The search looked for a maximum zone-centre phonon frequency without LO shift of 557.4 cm⁻¹, within 10.0 cm⁻¹, among 10 crystals of space group P3m1. Each candidate was calculated in turn in SevenNet at the SevenNet-l3i5 level. The bulk modulus of each candidate, known from earlier calculations, was as follows.

```
candidate  bulk modulus (GPa)
ZrHfVN3                225.82
TiMoC                  204.27
Si7Sn9                  50.82
In2CO                   94.43
CoNiSbAs               127.39
InCuAu2                 90.97
HfSi7C8                192.01
Si5GeSn2                58.06
Zn3TeSeS                52.53
TaWC                   220.26
```

In earlier results for crystals of space group P3m1, those with a higher bulk modulus tended to have a higher maximum zone-centre phonon frequency without LO shift. Candidates were chosen with this in mind.

The first candidate was InCuAu2, whose maximum zone-centre phonon frequency without LO shift came out as 190.7 cm⁻¹. A candidate with a higher bulk modulus was needed because the result was too low. TaWC, with 220.26 GPa, gave 520.3 cm⁻¹. Since the value fell short of the target, the next candidate was ZrHfVN3, with a higher bulk modulus of 225.82 GPa. Its result was 562.3 cm⁻¹. The search ended here, since this was the crystal that had been sought.